### Screening crystals of space group R3m that contain sulfur for their band gap

The task here is to find, among 11 crystals of space group R3m that contain sulfur, a crystal whose band gap is 3.24 eV within 0.08 eV. Each candidate is calculated in turn with PBE0 in VASP. The crystal structures used here had been relaxed beforehand with PBE.

The known values of the mean atomic mass for all candidates are collected in the table below.

```
candidate	mean atomic mass (u)
Ge4SeS3	58.2
Zn4HgS5	62.2
AgSbS2	73.4
Mg2Hg3SeS4	85.8
HfSeS	96.5
ScAgS2	54.2
ZnHgTeS	106.4
Zn4CdS5	53.4
CrAgS2	56.0
Mg2Zn3SeS4	45.2
Zn3Hg2Se2S3	85.1
```

Earlier results for crystals of space group R3m that contain sulfur show that those with a higher mean atomic mass mostly have a smaller band gap. We use this to guide the choice among the candidates.

The search opens with AgSbS2, which gives 1.62 eV. This is too low, so the next candidate should have a lower mean atomic mass. We take Mg2Zn3SeS4, with a mean atomic mass of 45.2 u, and obtain 3.55 eV. A linear estimate based on the last two points places the target at a mean atomic mass of roughly 49.7 u. We therefore calculate Zn4CdS5, whose mean atomic mass of 53.4 u is closest, and obtain 3.29 eV. This is close enough to the target of 3.24 eV, so this is the crystal we set out to find.